## Tuning the mean nearest-neighbour distance of Pt3IrSi4 (Pm) by biaxial strain in the (001) plane

The question is which biaxial strain in the (001) plane brings the mean nearest-neighbour distance of Pt3IrSi4 (Pm) to 2.4332 Å, within 0.0010 Å. Each run uses PBE in VASP. The search is limited to runs at -3, -1.5, 0, +1.5 and +3 %.

At −3 %, the result is 2.4122 Å.

Because stretching a crystal usually moves its atoms apart, a value that is too low points to −1.5 %. That setting gives 2.4196 Å.

The last two runs, joined by a straight line, point to about +1.3 %. +1.5 % is the closest available and gives 2.4300 Å.

A straight line through the last two runs reaches the target at about +2.4 %. The nearest available setting, +3 %, gives 2.4327 Å.

This is within tolerance of the target, 2.4332 Å, and the search ends after four runs.